Target: a shear modulus of 28 GPa, within 1 GPa. Candidates: 12 crystals that contain gallium. Method: PET-OMAD-S in UPET, one calculation at a time. Below is the formation energy for each candidate, taken from earlier calculations.

| candidate | formation energy (eV/atom) |
|---|---|
| Sc3GaN4 (P-43m) | -1.3994 |
| AlGa2Sb2As (P3m1) | -0.1791 |
| AlGa3SbAs3 (Cm) | -0.2693 |
| Ga4In2As3P3 (Cm) | -0.2812 |
| Al3Ga2As5 (R3m) | -0.3821 |
| Ga4Sb3P (Pmm2) | -0.1619 |
| GaSb (wurtzite) | -0.1215 |
| TiVGa5 (Pmc2_1) | -0.3342 |
| Al3Ga2SbAs4 (R3m) | -0.2978 |
| Ga7As5P2 (R3m) | -0.3310 |
| Mg2AlGaAu4 (P-3m1) | -0.4852 |
| GaInS3 (R32) | -0.5517 |

Earlier data on crystals that contain gallium help here. Those with a higher formation energy tend to have a lower shear modulus. So the formation energy points to the next candidate.

1. The search begins with Sc3GaN4, whose shear modulus is 49 GPa.
2. The last result is too high. So a crystal with a higher formation energy is next: GaInS3, with -0.5517 eV/atom. It gives 28 GPa.

This crystal matches the target 28 GPa. The search stops after two runs.